At what biaxial strain in the (100) plane does Si4Ge (Cm) reach a mean nearest-neighbour distance of 2.3644 Å, to within 0.0010 Å? To find out, we run Tersoff calculations in LAMMPS at several settings. Calculations are possible at -1, -0.5, 0, +0.5 and +1 %, and at no other settings.

Running at 0 % first, we obtain 2.3605 Å.

So far the value is too low, and stretching a crystal usually moves its atoms apart. That points to +1 % as the next setting, and it gives 2.3688 Å.

Drawing a straight line through the last two points puts the target near +0.47 %. We run at +0.5 %, the closest setting we can use, and get 2.3650 Å.

This meets the target within the tolerance. The search took three runs in total.

For reference, here are all of the runs from this section in the order they were made.

| strain (%) | mean nearest-neighbour distance (Å) |
|---|---|
| 0 | 2.3605 |
| 1 | 2.3688 |
| 0.5 | 2.3650 |